### Finding the pressure that gives LiBr (rock salt) a chosen mean nearest-neighbour distance

In this example we want to find the pressure at which the mean nearest-neighbour distance of LiBr (rock salt) comes to 2.667 Å, within 0.002 Å. We answer this with calculations using PBE+D3(BJ) in GPAW. Only 0, 0.5, 1 and 1.5 GPa are available as settings for the runs, and any answer must be chosen from among them.

To get started, we calculate at 0 GPa and obtain 2.693 Å.

With a value that is too high, we can use what physics tells us to pick the next setting. In this case pressure usually brings the atoms closer together, which points toward 0.5 GPa, and that setting gives 2.679 Å.

A straight line through the last two runs reaches the target at about 0.93 GPa. The nearest setting available is 1 GPa, and it gives 2.666 Å.

That is close enough to 2.667 Å, so the answer is 1 GPa, where the value is 2.666 Å. Altogether we needed three runs.

Before moving on, let us collect the runs we have just described in one table, keeping the order in which they were done.

| pressure (GPa) | mean nearest-neighbour distance (Å) |
|---|---|
| 0 | 2.693 |
| 0.5 | 2.679 |
| 1 | 2.666 |